Searching crystals of four elements for a wanted formation energy

Here we search 11 crystals of four elements for a formation energy of −0.67 eV/atom. The tolerance is 0.06 eV/atom. We calculate one candidate after the other with PBE in the unnamed code.

The table below lists the mean nearest-neighbour distance for every candidate, taken from earlier calculations.

| candidate | structure | mean nearest-neighbour distance (Å) |
|---|---|---|
| V2RuWO10 | Pmn2_1 | 1.7672 |
| Li6WSiTe8 | P-42m | 2.6338 |
| ZrTiSi3Ge | C2 | 2.6285 |
| TiZnCO | R3m | 1.9279 |
| TiNi2MoSi4 | P2/m | 2.4145 |
| ZrTi2Pb3O9 | P4/mmm | 2.1493 |
| ZnCdNi2O4 | Cm | 1.9939 |
| Pd3PtSiGe3 | Pm | 2.4989 |
| Li2Sb2SeS3 | Pm | 2.5352 |
| Hf2V2SiGe | P4mm | 2.6157 |
| MnCrCd2Pt2 | R3m | 2.7090 |

Earlier results give us a rule of thumb for crystals of four elements. When the mean nearest-neighbour distance is larger, the formation energy is mostly higher too. This guides which candidate we try.

1. First up is ZrTiSi3Ge, with a formation energy of −0.50 eV/atom.
2. We are above the target. So we look for a smaller mean nearest-neighbour distance. Li2Sb2SeS3, at 2.5352 Å, gives −0.64 eV/atom.

That is close enough to −0.67 eV/atom. This crystal is the one we wanted.